### Search for a target band gap among crystals of space group R-3

I go through 8 crystals of space group R-3 one by one, calculating the band gap with LDA in the unnamed plane-wave code, until one is within 0.1 eV of 6.2 eV. Known mean atomic mass of each candidate:

| candidate | mean atomic mass (u) |
|---|---|
| ZnSnO3 | 46 |
| Mo3Se4 | 86 |
| TiZnO3 | 32 |
| Al2O3 | 20 |
| GaIn15O24 | 54 |
| Ge | 73 |
| CdTiO3 | 42 |
| CaSnO3 | 41 |

I go by a trend from earlier results for crystals of space group R-3: the ones with a higher mean atomic mass mostly have a smaller band gap.

For Ge, the first candidate, the band gap is 0.0 eV. Below target, so I go to Al2O3, with a lower mean atomic mass of 20 u, and get 6.2 eV. That is the one. I stop here.